Out of 9 crystals that contain boron, I looked for one with a volume per atom of 14.61 Å³, within 0.40 Å³. Each candidate was calculated in turn using PBE in CP2K.

For each candidate, the known mean atomic mass is shown in the table below.

| candidate | mean atomic mass (u) |
|---|---|
| Sc3SnB (Pm-3m) | 53 |
| AlGa2BAs4 (P3m1) | 60 |
| Ni4B3 (C2/c) | 38 |
| AlB3Bi2As2 (Cm) | 78 |
| BP (wurtzite) | 21 |
| LuNiBC (P4/nmm) | 64 |
| Ga2InBN4 (Cm) | 40 |
| B5Sb3As8 (Pm) | 64 |
| AlBPN (P3m1) | 21 |

Previous results indicate that, for crystals that contain boron, those with a higher mean atomic mass tend to have a larger volume per atom as well. I used this to select the candidates.

1. The first candidate is AlGa2BAs4, and its volume per atom comes out as 21.41 Å³.
2. Since the result is too high, I moved to Ni4B3, whose mean atomic mass is lower at 38 u, and this gives 8.57 Å³.
3. A linear estimate based on the last two results suggests a mean atomic mass of about 48 u. Of the remaining crystals, Sc3SnB (53 u) lies nearest to this, and its result is 20.20 Å³.
4. The last two results give a linear estimate of about 46 u for the mean atomic mass. Among those left, Ga2InBN4 comes nearest at 40 u, and its result is 11.26 Å³.

The search therefore ended without a match. On the basis of the results so far and the rule guiding the search, the crystal being sought should have a mean atomic mass between 40 u and 53 u, yet none of the untried candidates falls within that range. The closest result was that of Ga2InBN4, at 11.26 Å³.